This experiment determines, with PET-OMAD-S in UPET 0.3.1, the strain along [010] under uniaxial stress at which TiTa4NbC6 (Cm) has a mean nearest-neighbour distance within 0.001 Å of 2.183 Å. No setting other than -4.5, -3, -1.5 and 0 % can be used in the runs.

The first run is made at −4.5 % and gives 2.177 Å.

The current result is too low. It is known that stretching a crystal usually moves its atoms apart, so the search moves to −3 %, where the value is 2.183 Å. This is within the tolerance, and the search ends.